**Finding the biaxial strain in the (001) plane that gives Ta5Si3 (I4/mcm) the wanted mean nearest-neighbour distance**

This entry tracks the search for the biaxial strain in the (001) plane that brings the mean nearest-neighbour distance of Ta5Si3 (I4/mcm) to 2.5743 Å, within 0.0020 Å, using PET-OMat-S calculations in UPET. We only have calculations at -1.6, -0.8, 0, +0.8 and +1.6 %, so those are the settings to choose from.

The search begins at 0 %, with a result of 2.5629 Å.

The value so far is too low. Since stretching a crystal usually moves its atoms apart, the next setting to try is +1.6 %, which gives 2.5830 Å.

A linear estimate from the last two runs points to about +0.91 %. We use +0.8 %, the closest setting available, and get 2.5730 Å.

That is within the tolerance, so the search stops here.